# Choosing from films with (001) faces on the basis of electron affinity

Which of 12 films with (001) faces has an electron affinity of 1.9 eV, within 0.2 eV? The electron affinity is calculated for one candidate at a time with PBE in the unnamed code. Values of the band gap from earlier calculations are given for each candidate in the table below.

```
candidate	crystal structure	film	band gap (eV)
BaF2(001)	Pnma	16.0 Å	5.860
Al2O3(001)	C2/m	5.5 Å	2.999
PbS(001)	rock salt	18.1 Å	1.144
ScN(001)	rock salt	6.8 Å	0.183
MgTe(001)	rock salt	14.9 Å	0.467
RbBH4(001)	F-43m	7.0 Å	5.576
GaInO3(001)	C2/m	11.9 Å	0.512
LiBr(001)	rock salt	13.8 Å	4.858
YSc2N3(001)	Cmcm	9.3 Å	0.311
Sr2Ca3Br10(001)	–	11 Å, Sr at the surface	4.083
HfO2(001)	P2_1/c	10.6 Å	4.279
GeO2(001)	C2/m	12.8 Å	1.547
```

In earlier results for films with (001) faces, those with a larger band gap have mostly shown a smaller electron affinity. The search makes use of this. The first calculation, for BaF2(001), yields 0.9 eV. The value lies below the target, so HfO2(001), whose band gap of 4.279 eV is smaller, is calculated next, giving 2.9 eV. Linear estimation from the last two results points to a band gap near 5.069 eV. LiBr(001), whose band gap is 4.858 eV, is the closest left, and it gives 1.8 eV. With the target of 1.9 eV met within the tolerance, the search ends here, after three runs, with this crystal.